A search among crystals that contain magnesium for a given minimum direct gap

The goal was to identify which of 13 crystals that contain magnesium has a minimum direct gap of 5.7 eV to within 0.1 eV. For this purpose, the minimum direct gap was calculated with HSE06@PBE in GPAW 26.7.0, one candidate after another. The geometries underlying these results were relaxed with PBEsol in a preceding step. The mean atomic mass of each candidate is already known and is listed in the following table.

```
candidate    structure  mean atomic mass (u)
Mg4ZnO5           C2/m                 24.26
MgZn2Te2Se       I-4m2                 81.54
MgCdSn2P4          I-4                 62.25
Mg3Cd5SeS7        P3m1                 58.65
MgTe            P6_422                 75.95
MgZnO2            Amm2                 30.42
Mg3Zn2CdSe6       P3m1                 65.83
MgZn3O4          P-43m                 35.56
MgHgSe2           P3m1                 95.71
MgZn5O6             R3                 37.27
Mg2PI             P3m1                 51.62
MgZn3O4          I-42m                 35.56
MgZn2Se3          P3m1                 65.33
```

Since earlier results for crystals that contain magnesium show that a smaller minimum direct gap is mostly found where the mean atomic mass is higher, the search was directed accordingly. The initial calculation, for MgZn2Se3, gives 2.6 eV. As the value lies below the target, the search continued with Mg4ZnO5, which has a lower mean atomic mass of 24.26 u and gives 5.7 eV. Its value matches the target of 5.7 eV within the tolerance, so this is the crystal that was sought.